Which of 11 crystals that contain arsenic has a density of 2.8 g/cm³, to within 0.2 g/cm³? We calculate the density one candidate at a time with PBE in VASP. For guidance, the table below gives the known mean atomic mass of each candidate.

```
candidate     structure  mean atomic mass (u)
TaNbSbAs             Pc                117.63
Al5GaSb2As4        Pmm2                 62.32
Al5As2P3          I-4m2                 37.77
Al4AsPTe3         P-6m2                 66.29
In3B3AsP5          P3m1                 50.56
AsS           rock salt                 53.49
Al4Ga2InAs6P         Cm                 60.19
In4SbAsP2            Cm                 89.74
Co2NiPdAs2        P-62m                 72.14
Nb8AsP7              C2                 64.69
Al2GaAs2N          P3m1                 47.92
```

In earlier results for crystals that contain arsenic, a higher mean atomic mass usually came with a higher density. The search makes use of this.

1. The first candidate is Nb8AsP7, and its density comes out as 6.6 g/cm³.
2. Too high, so we pick a lower mean atomic mass. For Al5As2P3, with 37.77 u, we get 2.9 g/cm³.

This crystal is the one we were looking for.